The uniaxial stress of Ge2SiN4 (I-42d) depends on the strain along [100] under uniaxial stress. Runs with PBE in VASP are used to find where it comes to 5.898 GPa, within 0.600 GPa. Runs can only be done at -3, -1.5, +1.5 and +3 %. Nothing in between is available.

The first run, at -1.5 %, gives -2.726 GPa.

So far the result is too low. It is known that more stretching needs more tensile stress. This points to +1.5 % as the next setting, and it gives 2.800 GPa.

A straight line through the two latest runs crosses the target at about +3.2 %. The run at +3 %, nearest to this, gives 5.609 GPa.

The target of 5.898 GPa is met within the tolerance, and the search finishes after three runs.